We determine, with PBEsol calculations in VASP, the share of Zn replaced by Be that brings the longitudinal speed of sound of ZnSe (zinc blende) to 4.976 km/s within 0.080 km/s. Calculations are available only at 0, 25, 50, 75 and 100 %.

We start at 100 %, which gives 5.916 km/s.
Settings on only one side remain after the first run, at an extreme setting, returned a value that is too high. Running 75 % next gives 5.401 km/s.
A straight line through the last two runs reaches the target at about 54 %. The nearest available setting is 50 %, which gives 4.987 km/s.
The result lies within the tolerance, so the search stops here.

Below, the runs described in this section are listed in the order of execution.

| share replaced (%) | longitudinal speed of sound (km/s) |
|---|---|
| 100 | 5.916 |
| 75 | 5.401 |
| 50 | 4.987 |